The question here: at what biaxial strain in the (001) plane does the density of LiNbO3 (Pna2_1) reach 4.484 g/cm³, within 0.010 g/cm³? We answer it with MACE-MPA-0+D3(BJ) calculations in MACE 0.3.16. Calculations can be done at -1.2, 0, +1.2 and +2.4 % and at no other settings.

A first run at 0 % comes out at 4.559 g/cm³. The current value is too high. From physics, stretching a crystal usually lowers its density, so the search moves on to +2.4 %. The result is 4.399 g/cm³. From a linear estimate, the target should lie near +1.1 %. The closest setting available is +1.2 %, giving 4.479 g/cm³. That meets the target, so we stop after three runs.